Target: an electron affinity of 3.2 eV (within 0.1 eV) among 9 films with (001) faces. Candidates are calculated one at a time with PBEsol using VASP.

Earlier calculations give the band gap of each candidate, listed below.

| candidate | crystal structure | film | band gap (eV) |
|---|---|---|---|
| PdPtTe4(001) | P2_1/c | 6.6 Å | 0.218 |
| Ba2ZrO4(001) | I4/mmm | 13.4 Å | 2.959 |
| RbSO2F(001) | P2_1/m | 13.6 Å | 4.030 |
| LuVO4(001) | I4_1/a | 5.5 Å | 2.952 |
| ZnF2(001) | rutile | 4.7 Å | 3.840 |
| Ge(001) | diamond | 4.3 Å, H-capped | 2.135 |
| MgInBr3(001) | Pnma | 7.6 Å | 3.096 |
| BaZrS3(001) | Pnma | 3.5 Å | 0.645 |
| ZrHfO4(001) | P2_1 | 10.5 Å | 2.341 |

In earlier results for films with (001) faces, those whose band gap is larger mostly have a smaller electron affinity. The selection follows this rule, restricted to films with (001) faces.

The first candidate is MgInBr3(001), with an electron affinity of 3.0 eV. The next candidate, Ba2ZrO4(001), has a smaller band gap of 2.959 eV and gives 0.9 eV. The result for Ba2ZrO4(001) moved away from the target, against the rule of thumb, so the band gap is not all that counts. The search continues. The next candidate, BaZrS3(001), has a smaller band gap of 0.645 eV and gives 4.1 eV. The result exceeds the target. Next is Ge(001), whose band gap is larger at 2.135 eV, and it gives 3.2 eV. This crystal is the one sought, and the search ends after four runs.